## Which of the crystals that contain nitrogen has the wanted band gap

The question is this. Which of 11 crystals that contain nitrogen has a band gap of 2.58 eV, within 0.10 eV? The band gap is calculated for one candidate at a time, with PBE+D3 in CP2K. Earlier calculations give the volume per atom for every candidate. The following table lists them.

| candidate | volume per atom (Å³) |
|---|---|
| Cu2BrN (C2) | 17.6 |
| GaAl3N4 (Cm) | 10.8 |
| AlB5N6 (P-62m) | 9.9 |
| Ge2N2O (Imm2) | 14.0 |
| Ca2HN (P-3m1) | 16.2 |
| GaN (wurtzite) | 11.7 |
| Ga4In2As3N3 (Cm) | 18.4 |
| Al2InP2N (I-4m2) | 17.8 |
| MgGeN2 (Pna2_1) | 12.1 |
| NaNO3 (R-3c) | 12.6 |
| Al2Ga3Sb3N2 (Imm2) | 20.7 |

Among crystals that contain nitrogen, a larger volume per atom mostly goes with a smaller band gap. We use this to guide the search.

The starting candidate is Al2InP2N. The value obtained is 0.28 eV. The value is too low. A smaller volume per atom is called for, so MgGeN2 comes next (12.1 Å³). The result is 2.63 eV. The result matches the target of 2.58 eV. This crystal is the one sought.